Tuning the minimum direct gap of ZrHfPb2O6 (P4/mmm) through the pressure

The question was which pressure brings the minimum direct gap of ZrHfPb2O6 (P4/mmm) to 2.472 eV, give or take 0.003 eV. I answered it with PBE runs in VASP. The calculations can only be done at 0, 4, 8 and 16 GPa, so those are the values to pick from.

First I tried 4 GPa. The result was 2.441 eV.

That was below the target, and one run can't show the direction. A second run at 16 GPa gave 2.481 eV.

4 GPa and 16 GPa give results on either side of the target. So I went to 8 GPa in between, which gave 2.473 eV.

This lies within the tolerance of the target. The search took three runs.